**A search over the pressure for a given Fermi velocity of Pt (fcc)**

For Pt (fcc), the question was which pressure would bring the Fermi velocity to 4.49 ×10⁵ m/s, within 0.02 ×10⁵ m/s. Runs with PBEsol in Quantum ESPRESSO 7.5 were made to settle it. Calculations were limited to the settings 0, 4, 8 and 16 GPa.

Starting at 0 GPa, we found 4.32 ×10⁵ m/s.

With the first run at the end of the available range and its result too low, every remaining candidate lay on one side. We took 4 GPa next and obtained 4.41 ×10⁵ m/s.

The linear estimate from the last two runs was about 7.6 GPa. The closest setting available was 8 GPa, and it gave 4.49 ×10⁵ m/s.

This was within the tolerance of the target, and the search ended after three runs.